For Bi3SbTe3S3 (single layer), the biaxial strain in its plane is varied until the band gap comes to 1.19 eV within 0.02 eV, with each run calculated by HSE06@PBE in GPAW 26.7.0. Before these calculations, all structures were relaxed with PBE. For now, the runs are limited to the settings -2, -1, 0, +1 and +2 %.

A first run at 0 % comes out at 1.29 eV. As the value is above the target and the direction is not yet known, a run at +2 % follows. The result is 1.11 eV. Following a linear estimate from the last two results, the target lies near +1.1 %, so the next run is at +1 %. It gives 1.20 eV. With this result inside the tolerance, no further runs are needed.